For LaSc2BiO6 (P3m1) I wanted the pressure at which the minimum direct gap reaches 2.08 eV, within 0.01 eV. I searched for it with PBE calculations in CP2K. Runs can be done at 0, 2.5, 5 and 7.5 GPa and at no other setting.

The first run, at 0 GPa, gave 1.96 eV.

Starting from the extreme setting gave a result below the target, so there was only one direction left to go. I moved to 5 GPa, and the result was 2.07 eV.

Since this lies within the tolerance, no further runs were needed. The search took two runs in total.